This search looks for the thickness of a film with (110) faces that gives NaBi (P4/mmm) a mean nearest-neighbour distance of 3.29 Å, within 0.01 Å. All runs use PBEsol in SIESTA. Only a fixed set of settings is available for runs, namely 4.8, 9.6, 14.4 and 19.2 Å.

At 19.2 Å, the first calculation gives 3.31 Å. The first run already used the setting at one end of the range, and the result came out too high. That leaves only the settings on one side, so the next run uses 9.6 Å, which gives 3.27 Å. We now know the target is somewhere between 9.6 Å and 19.2 Å. A run at 14.4 Å gives 3.29 Å. The target of 3.29 Å is met within the tolerance, and the search ends here.

For reference, this is the full list of runs, oldest first:

| thickness (Å) | mean nearest-neighbour distance (Å) |
|---|---|
| 19.2 | 3.31 |
| 9.6 | 3.27 |
| 14.4 | 3.29 |